## Locating the thickness of a film with (100) faces at which RuAs2 (Pnnm) reached the desired mean nearest-neighbour distance

The search concerned RuAs2 (Pnnm): at which thickness of a film with (100) faces would its mean nearest-neighbour distance be 2.405 Å, within 0.002 Å? It was carried out with PBEsol in VASP 6.6.1. Only the settings 5.4, 8.1, 10.9 and 13.6 Å were open to calculation.

The search began at 10.9 Å, where the value came out at 2.393 Å.

As the result lay below the target and the direction was not yet known, a second run was made at 13.6 Å. This gave 2.404 Å.

Since the value was within the tolerance, the search concluded, having required two runs in all.